This section records a search among 13 crystals of two elements for one with a minimum direct gap of 3.186 eV, with a tolerance of 0.300 eV. Candidates are calculated one after another with mBJ using VASP 6.6.1. Each structure had first been relaxed with PBEsol. For every candidate, the mean atomic mass is known in advance:

| candidate | mean atomic mass (u) |
|---|---|
| AlP (zinc blende) | 29.0 |
| MgO (P6_3/mmc) | 20.2 |
| ZnS (NiAs type) | 48.7 |
| RuGe (P2_13) | 86.8 |
| SrTe (rock salt) | 107.6 |
| SiO2 (Pna2_1) | 20.0 |
| Al2O3 (Pbcn) | 20.4 |
| FeSe2 (Pnnm) | 71.3 |
| TiO2 (I4_1/amd) | 26.6 |
| P2O5 (Fdd2) | 20.3 |
| Ga2O3 (R-3) | 37.5 |
| Si7Pb (Cm) | 50.5 |
| CdSe (wurtzite) | 95.7 |

In earlier results for crystals of two elements, a smaller minimum direct gap was mostly found where the mean atomic mass was higher. This relation, limited to crystals of two elements, is used to select candidates.

For Ga2O3, the first candidate, the minimum direct gap comes out at 5.093 eV. Too high, so the search moves to a higher mean atomic mass. Si7Pb, at 50.5 u, yields 0.407 eV. On a straight line through the two latest results, the target corresponds to a mean atomic mass of about 42.8 u. Among the remaining candidates ZnS is nearest, with 48.7 u. Its value is 3.416 eV. This is the crystal sought, as its value is close enough to 3.186 eV.